The question is at which pressure the lattice parameter c of SrCd4S5 (R-3m) reaches 46.9910 Å, within 0.0600 Å. It is answered by calculations with PBEsol in VASP 6.6.1. At settings other than 0, 1.5, 3 and 6 GPa, no runs could be done.

The calculation at 0 GPa serves as a starting point and gives 47.2623 Å. It is known that pressure usually shortens the lattice parameters. With the current value too high, the search therefore moves to 3 GPa, where the result is 46.6691 Å.

A straight line through the last two runs reaches the target at about 1.4 GPa. The nearest available setting is 1.5 GPa, which gives 46.9518 Å. Since this value satisfies the tolerance, the search terminates after three runs.

The runs are summarized below in the order in which they were performed.

| pressure (GPa) | c (Å) |
|---|---|
| 0 | 47.2623 |
| 3 | 46.6691 |
| 1.5 | 46.9518 |